The task is to find, among 9 crystals of space group R3, a crystal with a shear modulus of 41.7 GPa within 2.0 GPa. We calculate one candidate after another with SevenNet-0+D3(BJ), using SevenNet. Earlier calculations give the volume per atom of each candidate, as listed below.

```json
[
  {"candidate": "LaGa2BiO6", "volume per atom (Å³)": 12.034},
  {"candidate": "Zn2HgO3", "volume per atom (Å³)": 13.880},
  {"candidate": "NaLiTa2O6", "volume per atom (Å³)": 11.369},
  {"candidate": "Mg2TiSiO6", "volume per atom (Å³)": 9.542},
  {"candidate": "Mg2HfSiO6", "volume per atom (Å³)": 10.055},
  {"candidate": "Ru4SiGe3", "volume per atom (Å³)": 13.672},
  {"candidate": "Mg2ZrSiO6", "volume per atom (Å³)": 10.062},
  {"candidate": "LiTa2AuO6", "volume per atom (Å³)": 11.703},
  {"candidate": "ScAlGa2O6", "volume per atom (Å³)": 9.973}
]
```

Earlier results show a trend for crystals of space group R3. When their volume per atom is larger, their shear modulus is mostly lower, so I let this guide the choice.

1. We begin the search with Zn2HgO3. Its shear modulus comes out as 24.6 GPa.
2. With the result below the target, we turn to a smaller volume per atom. The candidate LaGa2BiO6 has a volume per atom of 12.034 Å³ and gives 65.0 GPa.
3. With the result above the target, we turn to a larger volume per atom. The candidate Ru4SiGe3 has a volume per atom of 13.672 Å³ and gives 40.8 GPa.

That is close enough to 41.7 GPa, and the search ends with this crystal.